Adjusting strain along [1-100] under uniaxial stress to reach a target minimum direct gap in BN (P6_3/mmc)

Target for this search: a minimum direct gap of 5.411 eV for BN (P6_3/mmc), within 0.008 eV, set by choosing the strain along [1-100] under uniaxial stress. The runs are done with mBJ in VASP 6.6.1. Relaxation of the structures had been done with rev-vdW-DF2 before this step. Runs are possible only at the following settings: -3, -1.5, 0, +1.5 and +3 %.

A first run at 0 % comes out at 5.350 eV. Since the value is too low and a single run gives no direction, -1.5 % is tried next, with a result of 5.406 eV. That is close enough to 5.411 eV, and the search stops after two runs.